Here we have 10 crystals that contain niobium, and we want the one whose transverse speed of sound is 2.62 km/s, give or take 0.10 km/s. The transverse speed of sound of each candidate gets calculated with r2SCAN in VASP, one after the other. Already known for each candidate is its mean atomic mass, shown below.

```json
[
  {"candidate": "Sr2NbAlO6", "structure": "Fm-3m", "mean atomic mass (u)": 39.1},
  {"candidate": "Nb2CN", "structure": "Imm2", "mean atomic mass (u)": 53.0},
  {"candidate": "NbW2", "structure": "cubic Laves", "mean atomic mass (u)": 153.5},
  {"candidate": "NbPbO3", "structure": "cubic perovskite", "mean atomic mass (u)": 69.6},
  {"candidate": "Rb2TaNbO6", "structure": "Fm-3m", "mean atomic mass (u)": 54.1},
  {"candidate": "NbAg3S4", "structure": "P-43m", "mean atomic mass (u)": 68.1},
  {"candidate": "Rb2NbSbO6", "structure": "Fm-3m", "mean atomic mass (u)": 48.2},
  {"candidate": "Ta2NbGe3", "structure": "P-3m1", "mean atomic mass (u)": 112.1},
  {"candidate": "NbInO4", "structure": "P2/c", "mean atomic mass (u)": 45.3},
  {"candidate": "BaNbO3", "structure": "cubic perovskite", "mean atomic mass (u)": 55.6}
]
```

Going by earlier results for crystals that contain niobium, those whose mean atomic mass is higher mostly have a transverse speed of sound that is lower. That steers the next pick. Starting with NbW2, we get a transverse speed of sound of 2.40 km/s. This undershoots. The search turns to Ta2NbGe3, whose mean atomic mass is lower at 112.1 u. The result is 2.67 km/s. Here we have it: this crystal is the one we wanted.